This part of the data set asks which of 13 films that contain zinc has a band gap of 3.1 eV, within 0.1 eV. The band gap is calculated for one candidate at a time with LDA in SIESTA.

Listed below is the mean nearest-neighbour distance for each candidate, known from calculations carried out earlier.

| candidate | crystal structure | film | mean nearest-neighbour distance (Å) |
|---|---|---|---|
| Zn2CdHg3Te6(010) | Cm | 13.4 Å | 2.67 |
| Zn3Cd2F10(001) | – | 8 Å, Cd at the surface | 2.01 |
| Nb2Zn3Cd3(111) | – | 9 Å, Cd at the surface | 2.67 |
| ZnNiS4(010) | P2_1/c | 8.6 Å | 2.18 |
| Nb2Zn3Ag3(111) | – | 9 Å, Ag at the surface | 2.71 |
| ZnHg2Te2Se(100) | Imm2 | 8.8 Å | 2.61 |
| ZnSe(11-20) | wurtzite | 4.0 Å | 2.37 |
| LiZn2Ni3(110) | – | 12 Å, Li at the surface | 2.40 |
| MgZnSe2(10-10) | P6_3mc | 7.2 Å | 2.43 |
| Mg3Zn2O5(110) | – | 7 Å, Zn at the surface | 2.04 |
| ZnF2(001) | – | 8 Å, Zn at the surface | 1.94 |
| LiZn(001) | Fd-3m | 8.9 Å | 2.52 |
| Nb2Zn3Ir3(111) | – | 9 Å, Ir at the surface | 2.60 |

Within films that contain zinc, previous results show an opposite trend between the two properties: as the mean nearest-neighbour distance increases, the band gap mostly decreases. The next candidate is chosen with this in mind.

The first candidate is LiZn(001), and its band gap comes out as 0.0 eV. The last result is too low, so a crystal with a smaller mean nearest-neighbour distance is next: ZnF2(001), whose mean nearest-neighbour distance is 1.94 Å. It gives 4.0 eV. Drawing a straight line through the last two points gives a mean nearest-neighbour distance of roughly 2.07 Å for the target, and the nearest remaining candidate, Mg3Zn2O5(110) (2.04 Å), yields 1.0 eV. By a linear estimate from the last two results, the target corresponds to a mean nearest-neighbour distance near 1.97 Å. The closest remaining candidate is Zn3Cd2F10(001) (2.01 Å), which yields 3.0 eV. With this result the search is complete. It took four runs in total.